Calculations with PBE in VASP are used to track down the pressure at which the change in volume per atom of BeSO4 (I-4) comes to −10.139 %, allowing a margin of 0.600 %. Runs are available at 2, 4, 6 and 8 GPa and at no other settings.

A first calculation at 8 GPa yields −17.133 %. The search began at the edge of the range, where the result turned out too low. That narrowed the options to settings on one side only, and the following run, with 4 GPa, gives −10.323 %. The result sits close enough to the target to count as a hit, and the search finishes after two runs.